Searching crystals of space group R-3 for a wanted maximum zone-centre phonon frequency without LO shift

Our task is to find, among 12 crystals of space group R-3, a crystal whose maximum zone-centre phonon frequency without LO shift is 1565 cm⁻¹, within 20 cm⁻¹. We use SevenNet-l3i5 in SevenNet 0.13.0 and calculate one candidate after another.

Each candidate's volume per atom is known from earlier calculations, as shown in this table:

| candidate | volume per atom (Å³) |
|---|---|
| NaBrF6 | 14.1 |
| ScAlO3 | 10.3 |
| Zr3Hf3AlGe | 20.2 |
| CdPtCl6 | 23.5 |
| ZnGeH6 | 10.3 |
| RbBrF6 | 16.8 |
| KBrF6 | 15.7 |
| AlGaS3 | 18.1 |
| CsBrF6 | 18.9 |
| LiNbS3 | 20.2 |
| Lu4Ti3O12 | 11.3 |
| La2HfPbO6 | 16.7 |

Earlier results for crystals of space group R-3 show that those with a larger volume per atom mostly have a lower maximum zone-centre phonon frequency without LO shift. We use this to guide our choice.

The first candidate is CdPtCl6, which gives 323 cm⁻¹.

To bring the value up, we go to a crystal with a smaller volume per atom: ZnGeH6, at 10.3 Å³. This gives 1561 cm⁻¹.

That is the crystal we wanted. The search ends here.